This workflow looks for the strain along [1-100] under uniaxial stress that brings the volume per atom of Al2Tl2Se3S (P3m1) to 25.990 Å³, allowing a deviation of 0.010 Å³, and answers the question with PET-OMat-S+D3(BJ) calculations in UPET. No runs can be made between the listed settings, which are -2.4, -1.6, -0.8 and 0 %.

The first run, at 0 %, gives 26.087 Å³. The value obtained so far is too high. Because stretching a crystal usually gives it more volume, the search moves to -1.6 %, which gives 25.889 Å³.

Drawing a straight line through the two most recent results puts the target near -0.78 %, so the next run uses the closest available setting, -0.8 %, and obtains 25.995 Å³. This result lies within the tolerance around the target of 25.990 Å³, so the search stops here after three runs.